Which of 8 crystals of three elements has a band gap of 0.72 eV, within 0.10 eV? The band gap is calculated for one candidate at a time with r2SCAN+D3(BJ) in GPAW. With PBE+D3(BJ), the crystal structures had been relaxed prior to the calculations reported here. Below, each candidate appears with its known mean atomic mass.

```
candidate	structure	mean atomic mass (u)
B2PN	P-6m2	16.7
CaH2O2	P-3m1	14.8
AlB7N8	P-6m2	13.4
Hg3TeS2	C2	132.2
SnTeS	P3m1	92.8
Ga2PN	P-6m2	46.1
Al2PN	P-6m2	24.7
Ga2TeSe	Cm	86.5
```

Since earlier results for crystals of three elements show a smaller band gap mostly where the mean atomic mass is higher, the candidates are chosen with this in mind.

First comes Ga2PN, whose band gap comes out as 0.00 eV. Since the result is too low, the next candidate has a lower mean atomic mass. Al2PN, with 24.7 u, gives 0.76 eV. The target of 0.72 eV is met within the tolerance by this crystal, and no further candidates are needed.